The pressure at which GaBPN (P3m1) reaches a target Fermi velocity

Which pressure yields a Fermi velocity of 12.013 ×10⁵ m/s (within 0.007 ×10⁵ m/s) for GaBPN (P3m1)? We answer with rev-vdW-DF2 calculations in Quantum ESPRESSO. Only 0, 0.5, 1, 1.5 and 2 GPa are available as settings for the runs.

We start at 0 GPa and obtain 11.904 ×10⁵ m/s. Since the first run sits at the end of the range and falls short, the next step goes the only way left. We try 1 GPa and obtain 11.975 ×10⁵ m/s. The last two runs, joined by a straight line, reach the target near 1.54 GPa. The run at 1.5 GPa, the nearest setting, returns 12.008 ×10⁵ m/s. That is close enough to the target 12.013 ×10⁵ m/s, and the search ends. It takes three runs in total.